The linear thermal expansion coefficient at 300 K of AlCuO2 (R-3m) as a function of pressure

I now ask what pressure brings the linear thermal expansion coefficient at 300 K of AlCuO2 (R-3m) to 6.0 ×10⁻⁶/K, allowing a tolerance of 0.1 ×10⁻⁶/K. To find out, I carried out a series of PET-OMAD-S calculations in UPET 0.3.1. The available data are limited to the settings 0, 2, 4, 6 and 8 GPa.

A first calculation at 2 GPa yields 6.4 ×10⁻⁶/K. Being above the target, this result calls for a second run to establish the direction. At 0 GPa I obtain 6.8 ×10⁻⁶/K.

A straight line through the last two runs reaches the target at about 4.0 GPa. The nearest available setting is 4 GPa, and there I obtain 6.0 ×10⁻⁶/K. This lies within the tolerance of the target, so I end the search here, after three runs.